Searching crystals of space group P-3m1 for a given volume per atom

This section looks for one among 13 crystals of space group P-3m1 with a volume per atom of 18.5 Å³, within 0.5 Å³. Candidates are calculated one at a time with PBE in VASP. The table below lists the mean atomic mass of each candidate. These values are already known.

```
candidate,mean atomic mass (u)
MgH2O2,12
Nb2N,67
TiAl3Ni2,41
Hf2Ge3,115
Pb3TeSe2,151
Si7P,28
Al3H8,8
Be3Se2O,33
TaSi5B2,43
InBS2,47
RhIr2,162
MgSnO2,44
Si4Sn,46
```

The choice is guided by earlier results. For crystals of space group P-3m1, those with a higher mean atomic mass mostly show a larger volume per atom.

The search starts with Al3H8. It gives 9.4 Å³. This lies below the target. A crystal with a higher mean atomic mass is tried next: Nb2N, at 67 u. The result is 13.8 Å³. On a straight line through the last two points, the target lies at a mean atomic mass of about 130 u. Hf2Ge3, with 115 u, is nearest among those left. Its result is 21.2 Å³. No crystal met the target. The search rule and the computed values together suggest a mean atomic mass of 67 u to 115 u. Every untried candidate lies outside this range. In total, three runs were made. The closest result was 21.2 Å³, obtained for Hf2Ge3.